## Searching among crystals of space group Cm for a given minimum direct gap

Among 13 crystals of space group Cm, which one has a minimum direct gap equal to 0.6 eV, to within 0.1 eV? We answer this by calculating the minimum direct gap of candidates in turn, using rev-vdW-DF2 in VASP.

We begin with the formation energy of each candidate, known from previous calculations and set out below.

```
candidate,formation energy (eV/atom)
GeBiSbS4,-0.3676
In3Se2S,-0.5183
Sb4Te4SeS,-0.1687
ZnCdGe2O4,-1.2627
Mo2SeS3,-0.9479
Bi3SbTeSe3S2,-0.3658
Sc6Sn3Te11Se,-0.9472
SbP5,0.0722
ZnPbSe2,-0.4331
W4TeSe4S3,-0.6258
GeBiSbSe4,-0.2895
AlIn7Se8,-0.5103
Mo4Te7Se,-0.3015
```

Earlier results for crystals of space group Cm show that those with a higher formation energy mostly have a smaller minimum direct gap. We use this to guide the choice. The first candidate is ZnCdGe2O4, whose minimum direct gap comes out at 1.9 eV. The result is above the target. The next candidate should have a higher formation energy, and GeBiSbS4, at -0.3676 eV/atom, gives 0.3 eV. From a linear estimate, a formation energy of about -0.5354 eV/atom should hit the target. Of the remaining crystals, In3Se2S is closest at -0.5183 eV/atom, and its result is 0.3 eV. That is too low, so we turn to a crystal with a lower formation energy: Sc6Sn3Te11Se, whose formation energy is -0.9472 eV/atom. It gives 0.6 eV. This crystal is therefore the one we wanted, found after four runs.